**Protocol: setting the band gap of HfSnO3 (R-3) through the biaxial strain in the (0001) plane**

For HfSnO3 (R-3), the biaxial strain in the (0001) plane is to be found at which the band gap comes to 3.526 eV ± 0.020 eV. Each setting is calculated with PBE0@PBE in GPAW. Structural relaxation was not part of these runs. It had been done before, with rev-vdW-DF2. Within this protocol, a run can be made at each of -4.5, -3, -1.5 and 0 %, and at no setting outside this list.

Starting at -1.5 %, the result is 3.675 eV. A second run at -4.5 % is needed, as the value is too high and one point alone cannot show which way to go. It yields 3.359 eV. A straight line through the last two runs reaches the target at about -2.9 %. The nearest available setting is -3 %, which gives 3.525 eV. With this the target of 3.526 eV is met within the tolerance, and the search is complete.

For reference, every run from the steps above is collected here in the order it was made.

| strain (%) | band gap (eV) |
|---|---|
| -1.5 | 3.675 |
| -4.5 | 3.359 |
| -3 | 3.525 |